I want to find, among 9 crystals of space group P2/c that contain oxygen, one with a band gap of 3.79 eV within 0.20 eV. Each candidate is calculated separately with PBE in GPAW. Before these calculations, I relaxed the crystal structures with PBEsol.

Known in advance is the mean atomic mass of each candidate, as follows.

<table>
<tr><th>candidate</th><th>mean atomic mass (u)</th></tr>
<tr><td>TaAlO4</td><td>45</td></tr>
<tr><td>FeWO4</td><td>51</td></tr>
<tr><td>ScTaO4</td><td>48</td></tr>
<tr><td>YTaO4</td><td>56</td></tr>
<tr><td>LuTaO4</td><td>70</td></tr>
<tr><td>NbSnO4</td><td>46</td></tr>
<tr><td>LaTaO4</td><td>64</td></tr>
<tr><td>NbGeO4</td><td>38</td></tr>
<tr><td>ScNbO4</td><td>34</td></tr>
</table>

Earlier results for crystals of space group P2/c that contain oxygen show that those with a higher mean atomic mass mostly have a larger band gap. I use this to choose the next candidate.

First I calculate NbGeO4: 0.00 eV. The value is too low, so the next candidate is LaTaO4, with a higher mean atomic mass of 64 u. It yields 3.93 eV. This crystal meets the requirement, and the search ends.